Using r2SCAN in GPAW 26.7.0, we will calculate the surface energy of 10 films with (100) faces one by one until we find one at 1.1 J/m², allowing a deviation of 0.1 J/m². From earlier calculations we already know the mean nearest-neighbour distance of each candidate. The table lists them.

| candidate | crystal structure | film | mean nearest-neighbour distance (Å) |
|---|---|---|---|
| YRh2Si2(100) | I4/mmm | 4.0 Å | 2.435 |
| LaRhGe3(100) | I4mm | 8.8 Å | 2.582 |
| Ti2SiGe(100) | Pmn2_1 | 5.5 Å | 2.491 |
| NaAlSi(100) | P4/nmm | 8.2 Å | 2.695 |
| Al2BAsP2(100) | Imm2 | 5.5 Å | 2.116 |
| Ga2Te5(100) | I4/m | 3.9 Å | 2.671 |
| CaPd2As2(100) | I4/mmm | 8.6 Å | 2.583 |
| Cu2Pt(100) | I4/mmm | 5.5 Å | 2.514 |
| GaSb(100) | I-4m2 | 13.6 Å | 2.803 |
| Sc2GeTe4(100) | I-4m2 | 5.9 Å | 2.771 |

Here a trend helps: among films with (100) faces, a larger mean nearest-neighbour distance mostly goes with a lower surface energy, according to earlier results. This guides which candidate to try next. To start, we calculate Ti2SiGe(100) and obtain 1.7 J/m². That is too high, so next is a crystal with a larger mean nearest-neighbour distance: Ga2Te5(100), at 2.671 Å. It gives 0.4 J/m². Using a straight line through the two latest results, the estimate is a mean nearest-neighbour distance of about 2.574 Å. Of the candidates left, LaRhGe3(100) (2.582 Å) is closest, and its result is 1.0 J/m². That value is close enough to the target of 1.1 J/m², and this crystal is the one the search was after. It took three runs.